# Choosing the share of Se replaced by Te at which In3Se2S (single layer) attains a required band gap

We want the share of Se replaced by Te at which In3Se2S (single layer) has a band gap of 1.418 eV, within 0.020 eV. To find it, runs are made with PBEsol in GPAW. The geometries were not relaxed with the method used here but beforehand with PBE. The choice of settings is limited to 0, 25, 50, 75 and 100 %, and no further values can be calculated.

We begin at 50 %, which gives 1.299 eV. The result falls short of the target, but it does not tell us which way to go. A second run at 75 % gives 1.224 eV.

A linear estimate from the last two runs puts the target at roughly 10 %. We therefore run at 0 %, the closest available setting, and obtain 1.407 eV. Since this is close enough to 1.418 eV, the search ends at this point.